My question here is simple: what biaxial strain in the (001) plane brings the mean nearest-neighbour distance of AlGaIn2O6 (Cm) to 1.8719 Å, give or take 0.0006 Å? To find out, I ran PBEsol calculations in VASP. The settings available to me were limited to -0.75, 0, +0.75 and +1.5 %.

I began with 0 %, which gives 1.8734 Å.

So far the value was too high. It is well established that stretching a crystal usually moves its atoms apart, so the next setting to try was -0.75 %, and it gave 1.8705 Å. In the end no setting did the job. -0.75 % and 0 % are neighbours in the range, and the target of 1.8719 Å lies between their results, but neither lands within the tolerance. The closer of the two is -0.75 %, with 1.8705 Å. A straight line between them would reach the target at about -0.39 %.